We search for the pressure that brings the density of Si3Ge5 (P3m1) to 4.039 g/cm³. The tolerance is 0.005 g/cm³. All runs use GFN1-xTB in tblite 0.8.0. Runs are possible only at 0, 0.5, 1, 1.5 and 2 GPa.

The first run, at 0 GPa, gives 3.959 g/cm³.

The value so far is too low. We know that pressure raises the density. This points to 0.5 GPa as the next setting. It gives 3.987 g/cm³.

Drawing a straight line through the last two results gives about 1.43 GPa. The nearest setting we can use is 1.5 GPa. There the value is 4.037 g/cm³.

The tolerance is met, so the search ends. It took three runs in total.